### BN (wurtzite): lattice parameter c against pressure

Runs with PBEsol in VASP are used to find the pressure at which BN (wurtzite) reaches a lattice parameter c of 4.151 Å. A deviation of up to 0.003 Å is accepted. The runs are limited to 0, 4, 8 and 16 GPa.

At 0 GPa, the first run yields 4.205 Å. The value so far is too high. We know that pressure usually shortens the lattice parameters. This points to 4 GPa as the next setting. It gives 4.191 Å. Drawing a straight line through the last two results gives about 15.4 GPa. The nearest setting we can use is 16 GPa. There the value is 4.153 Å. This is within the tolerance of the target, 4.151 Å. The search ends here, after three runs.